### Pressure as a control on the minimum direct gap of ScTaPb2O6 (P4/mmm)

This search looks for the pressure that brings the minimum direct gap of ScTaPb2O6 (P4/mmm) to 3.06 eV within 0.01 eV. All runs use HSE06 in VASP. Before these calculations, all structures were relaxed with r2SCAN. The available settings were limited to 0, 4, 8 and 16 GPa.

Starting at 0 GPa, the calculation gives 3.19 eV.

Starting at the edge of the range produced a result that was too high. The search therefore continues on the one remaining side with 4 GPa, for which the calculation gives 3.12 eV.

Linear estimation from the last two runs gives about 7.4 GPa. At 8 GPa, the closest setting available, the result is 3.06 eV.

That result lies close enough to 3.06 eV, so no further run is needed.